### The biaxial strain in the (0001) plane that gives AlBPN (P3m1) a chosen maximum zone-centre phonon frequency without LO shift

The maximum zone-centre phonon frequency without LO shift of AlBPN (P3m1) should come to 888 cm⁻¹, within 2 cm⁻¹. The biaxial strain in the (0001) plane that achieves this is sought with LDA in CP2K 2026.2. At -2, -1, 0, +1 and +2 % a run is possible, and at no other setting.

The first run, at 0 %, gives 868 cm⁻¹.

That is too low. One run cannot show which way to go, so a second one follows at +2 %. It gives 855 cm⁻¹.

The last two results, joined by a straight line, point to about -3.1 %. At -2 %, the closest setting, the value is 889 cm⁻¹.

That is within the tolerance of the target, so the search ends.

Below, each run from the text above appears in sequence.

| strain (%) | max. phonon at Γ, no LO shift (cm⁻¹) |
|---|---|
| 0 | 868 |
| 2 | 855 |
| -2 | 889 |